This search looks among 11 crystals that contain manganese for a Young's modulus of 87.2 GPa within 6.0 GPa. Each candidate is calculated in turn with SevenNet-0 in SevenNet. From earlier calculations, mean nearest-neighbour distance is already known for each candidate:

```
candidate    structure  mean nearest-neighbour distance (Å)
Mn2FeCo9        P4/mmm                                 2.46
MnCo3       Cu3Au type                                 2.46
VMnAlB2           Amm2                                 2.02
MnCo3B4             Pm                                 1.96
Mn3Co2Ni         P-3m1                                 2.48
Na2MnZnSb2       P-4m2                                 2.95
Mn2Cu2SbAs      P2_1/m                                 2.52
MnNi2Sb       P6_3/mmc                                 2.53
MnInNiRh          Pmmm                                 2.68
MnCo2Pd5          Cmmm                                 2.70
MnFe3Co2         P-3m1                                 2.38
```

Guiding the choice is a rule from earlier results for crystals that contain manganese: as mean nearest-neighbour distance rises, Young's modulus mostly falls.

1. The search begins with Mn2Cu2SbAs, which gives 42.6 GPa.
2. Since the result is too low, MnFe3Co2 is chosen next for its smaller mean nearest-neighbour distance of 2.38 Å, and it gives 140.6 GPa.
3. Since the result is above the target, Mn3Co2Ni is chosen next for its larger mean nearest-neighbour distance of 2.48 Å. Its result is 86.1 GPa.

The search is complete after three runs, since this crystal meets the target.